Finding the biaxial strain in the (100) plane that gives MgGeN2 (Pna2_1) a target band gap

The task is to find the biaxial strain in the (100) plane at which the band gap of MgGeN2 (Pna2_1) reaches 2.60 eV, within 0.02 eV. Each run is an LDA calculation in VASP. Runs are available only at the following settings: 0, +1, +2 and +3 %.

The search starts at +2 %, where the result is 2.75 eV. The value is above the target, and the direction is not yet known. A second run is made at +3 %, giving 2.59 eV. That lies within the tolerance, which ends the search. Exactly 2.60 eV would follow at about +2.94 %, by interpolation between the runs.